## The maximum zone-centre phonon frequency without LO shift across crystals that contain niobium and the search for a target value

Using optB86b-vdW in VASP, we calculate the maximum zone-centre phonon frequency without LO shift of 8 crystals that contain niobium one by one until a value of 173.8 cm⁻¹, within 20.0 cm⁻¹, is found. The table below lists the known mean atomic mass of every candidate.

\begin{tabular}{lrr}
\hline
candidate & structure & mean atomic mass (u) \\
\hline
NbN & NiAs type & 53.5 \\
NbC & rock salt & 52.5 \\
TaNbC2 & P4/mmm & 74.5 \\
NbTe2 & CdI2 type & 116.0 \\
NbPt2 & I4/mmm & 161.0 \\
NbGa2 & P6/mmm & 77.5 \\
NbP & I4\_1md & 61.9 \\
NbAu2 & P6/mmm & 162.3 \\
\hline
\end{tabular}

For crystals that contain niobium, earlier results indicate that the maximum zone-centre phonon frequency without LO shift is mostly lower when the mean atomic mass is higher. The search makes use of this. The first candidate is NbN, with a maximum zone-centre phonon frequency without LO shift of 655.3 cm⁻¹. The result lies above the target. Moving to a higher mean atomic mass, we calculate NbPt2 (mean atomic mass 161.0 u) and find 174.0 cm⁻¹. This crystal matches the target of 173.8 cm⁻¹ within the tolerance and is the one that was looked for.